**Control of elastic constant C12 in Al (fcc) by pressure**

The aim is to find the pressure at which Al (fcc) has an elastic constant C12 of 79.6 GPa, within 2.0 GPa. The elastic constant C12 is calculated with PBEsol in Quantum ESPRESSO. Calculations are available only at 0, 2.5, 5 and 10 GPa.

At 0 GPa, the first run yields 63.1 GPa. The value from the first run, at the end of the range, is too low. The search therefore continues on the one remaining side with 2.5 GPa, which yields 71.5 GPa. The last two runs, joined by a straight line, point to about 4.9 GPa. At 5 GPa, the nearest available setting, the result is 79.5 GPa. This meets the target of 79.6 GPa within the tolerance, and no further runs are needed.